# Screening films with (010) faces by their ionisation energy

The task is to find, among 8 films with (010) faces, a crystal with an ionisation energy of 6.9 eV, give or take 0.1 eV. Calculations with PBE, carried out in CP2K, are made for one candidate after another. The band gap of every candidate is already known from earlier calculations, as the following table shows.

```
candidate        crystal structure             film  band gap (eV)
SiSn(010)                     Amm2  6.4 Å, H-capped           0.37
Sc2GeTe3Se(010)               Imm2            5.9 Å           0.51
SnSiO4(010)                   Cmmm            9.8 Å           1.22
YF3(010)                      Pnma            6.9 Å           7.09
AlAgTeSe(010)                   Cc            8.8 Å           1.61
TiO2(010)                     Pbca            9.3 Å           2.57
LuTaO4(010)                     Pc           15.3 Å           3.87
SiO2(010)                       Cc            8.8 Å           1.65
```

Since earlier results for films with (010) faces show that a larger band gap mostly goes with a higher ionisation energy, the band gap of each candidate serves as a guide in choosing which one to try.

Our first calculation is for Sc2GeTe3Se(010), and it returns an ionisation energy of 4.6 eV. Because the last value is too low, the next candidate should have a larger band gap. LuTaO4(010), at 3.87 eV, is chosen and yields 7.3 eV. If the last two results are joined by a straight line, the target falls at a band gap of about 3.37 eV. The nearest candidate still available is TiO2(010), at 2.57 eV, with a result of 7.9 eV. Contrary to the rule of thumb, TiO2(010) takes us further from the target. The band gap evidently does not decide everything, and we carry on. Because the last value is too high, the next candidate should have a smaller band gap. SnSiO4(010), at 1.22 eV, is chosen and yields 7.0 eV. With that, the search is over, since this crystal matches the target within the tolerance after four runs.